## Screening crystals that contain nitrogen for a target density

Which of 10 crystals that contain nitrogen has a density of 14.303 g/cm³, within 0.500 g/cm³? The density is calculated for one candidate at a time with MACE-MPA-0 in MACE 0.3.16.

Below, each candidate is listed with its mean atomic mass, which is known beforehand.

\begin{tabular}{lr}
\hline
candidate & mean atomic mass (u) \\
\hline
In4AsP2N (R3m) & 76.3 \\
CsKBrNO8 (I-4m2) & 32.8 \\
Sc2AlBN4 (Pm) & 23.0 \\
AlGa5P2N4 (Cm) & 41.1 \\
RuWN (I-4m2) & 99.6 \\
KH2N (I-4) & 13.8 \\
Ta7NbC2N2 (Pm) & 117.6 \\
YAlInN3 (P4mm) & 45.5 \\
CaNbNO2 (P4mm) & 35.8 \\
Sc2GaInN4 (I-4m2) & 41.3 \\
\hline
\end{tabular}

In earlier results for crystals that contain nitrogen, mean atomic mass and density have mostly risen together, a higher mean atomic mass going with a higher density. This helps decide which candidate to try.

First, KH2N is calculated. Its density is 1.179 g/cm³. The result is below the target. The next candidate, Ta7NbC2N2, has a higher mean atomic mass of 117.6 u and gives 14.364 g/cm³. This crystal is the one that was looked for, so the search ends after two runs.